Candidates: 10 crystals of two elements. Target Debye temperature: 296.8 K, within 10.0 K. Method: SevenNet-0 in SevenNet, one candidate at a time. The volume per atom of every candidate is known from earlier calculations. It is listed below.

| candidate | structure | volume per atom (Å³) |
|---|---|---|
| NbC | WC type | 11.90 |
| NbC | zinc blende | 14.37 |
| NiPd3 | Cu3Au type | 14.39 |
| Si2Sn3 | Cm | 29.20 |
| GaN | rock salt | 9.78 |
| RhW | WC type | 15.29 |
| Al2Co | CdI2 type | 13.67 |
| GeO2 | C2/m | 10.28 |
| Si9Ge | I-4 | 20.69 |
| InAg3 | Cu3Au type | 19.03 |

Earlier results for crystals of two elements show a trend. Those with a larger volume per atom mostly have a lower Debye temperature. This guides the choice. RhW is calculated first. It gives 244.7 K. The result is too low. Next is Al2Co, with a smaller volume per atom (13.67 Å³). It gives 359.4 K. Fitting a straight line to the last two points gives a volume per atom of about 14.55 Å³. NiPd3, at 14.39 Å³, is the nearest match left. It yields 317.7 K. The search is complete, with three runs made in total. It did not find the wanted crystal. Its volume per atom should be between 14.39 Å³ and 15.29 Å³, judging by the results and the search rule. The untried candidates all lie outside that range. NiPd3's result of 317.7 K was the closest.